**A step-by-step search among crystals of space group P3m1 for a target density of states near the Fermi level**

Here is our question. Which of 14 crystals of space group P3m1 has a density of states near the Fermi level of 0.89 states/eV per atom, within 0.02 states/eV per atom? We calculate the density of states near the Fermi level for one candidate at a time, using PBEsol in CP2K. The structures used here were not relaxed with the same method. They were relaxed beforehand with r2SCAN. The mean atomic mass does not need to be calculated. The table below gives it for every candidate.

```
candidate    mean atomic mass (u)
TiTaNb2N4                   58.83
HfW2CN2                     97.70
InAuSb2                    138.83
Ta2NbMoP4                   84.33
CuAuSnBi                   147.05
HfNbWC3                     81.88
ZrNbWC3                     67.33
TaSi2C3                     45.53
TiMo2SiC4                   39.49
TiNbWC3                     60.11
Al4Ni2Ru2Mo                 58.16
Nb4MoCN4                    53.56
Hf3Nb3C4                    86.22
Ta3Re7                     184.63
```

Earlier work on crystals of space group P3m1 gives us a hint. If the mean atomic mass is higher, the density of states near the Fermi level is mostly higher as well. We follow this hint when choosing.

The search starts at TiNbWC3. There the density of states near the Fermi level is 0.37 states/eV per atom.

The value lies below the target. The next candidate should have a higher mean atomic mass. Ta3Re7 has 184.63 u, and it gives 0.90 states/eV per atom.

This crystal is the one we wanted. The search ends after two runs.